Which pressure brings the lattice parameter a of HfRh3 (Cu3Au type) to 3.8641 Å, within 0.0030 Å? The answer is sought with SCAN in VASP 6.6.1. Calculations are available only at the following settings: 0, 4, 8 and 12 GPa.

The search begins at 0 GPa, with a result of 3.8853 Å. The value so far is too high. Since pressure usually shortens the lattice parameters, the next run moves to 4 GPa, which gives 3.8655 Å. The search is complete, since the result now meets the target of 3.8641 Å within the tolerance. It used two runs.